The pressure is varied until the minimum direct gap of BeSe (zinc blende) lies within 0.03 eV of 4.88 eV. The minimum direct gap is obtained with PBEsol in VASP. Only the settings 0, 3, 6 and 12 GPa are available for calculation.

Starting at 0 GPa, the result is 4.26 eV.

At the starting setting, which lies at one end of the range, the value came out too low. All remaining candidates lie on one side of this setting. Of these, 3 GPa was run next. Its result is 4.53 eV.

A straight line through the last two runs reaches the target at about 6.9 GPa. The nearest available setting is 6 GPa, which gives 4.76 eV.

The target has not yet been reached in this direction. The next run is at 12 GPa and gives 4.89 eV.

The deviation from 4.88 eV is within the tolerance. In total, the search took four runs.

Exactly 4.88 eV corresponds to about 11.54 GPa when interpolated between the runs.